# Finding the pressure that gives CaAl2 (cubic Laves) a target mean nearest-neighbour distance

We search for the pressure that brings the mean nearest-neighbour distance of CaAl2 (cubic Laves) to 2.9482 Å ± 0.0020 Å. All runs use PBEsol in GPAW. The choice of setting is limited to 0, 0.5, 1, 1.5 and 2 GPa.

A first calculation at 0 GPa yields 2.9726 Å. The last result is too high, and pressure usually brings the atoms closer together. The next setting is 1 GPa. It yields 2.9566 Å. A straight line through the last two runs reaches the target at about 1.52 GPa. The nearest available setting is 1.5 GPa. It gives 2.9491 Å. That is close enough to 2.9482 Å. No further runs are needed.